## Finding the pressure that gives SnS2 (CdI2 type) the wanted maximum zone-centre phonon frequency without LO shift

Goal: find the pressure at which SnS2 (CdI2 type) has a maximum zone-centre phonon frequency without LO shift of 335.7 cm⁻¹, give or take 0.4 cm⁻¹. Method: PBE+D3(BJ) in Quantum ESPRESSO 7.5. For this check, the available settings are 0, 1.5, 3, 4.5 and 6 GPa, so the answer has to come from one of those.

At 0 GPa the result is 333.7 cm⁻¹. The value from the first run is too low, and that run used the end setting of the range. So the only settings worth trying are on the opposite side. With 3 GPa the result is 337.8 cm⁻¹. The last two runs, joined by a straight line, hit the target at roughly 1.5 GPa. 1.5 GPa is the nearest setting I can use, and it gives 335.6 cm⁻¹. That meets the target of 335.7 cm⁻¹ within the tolerance. The search is finished.